Adjustment of pressure to reach a chosen minimum direct gap for Sc3GaO6 (R3)

The aim is to find the pressure that brings the minimum direct gap of Sc3GaO6 (R3) to 4.40 eV within 0.01 eV, using LDA calculations performed in VASP. The available runs are restricted to the settings 0, 4, 8 and 12 GPa.

The first run, at 8 GPa, gives 4.52 eV. The value is too high, but one run alone does not indicate the direction of change, so a second run follows at 12 GPa, giving 4.57 eV. From the last two runs, a linear estimate puts the target at approximately -1.6 GPa. The next run is therefore at 0 GPa, the nearest setting available, and gives 4.40 eV. With this result the target of 4.40 eV is met within the tolerance, and the search ends.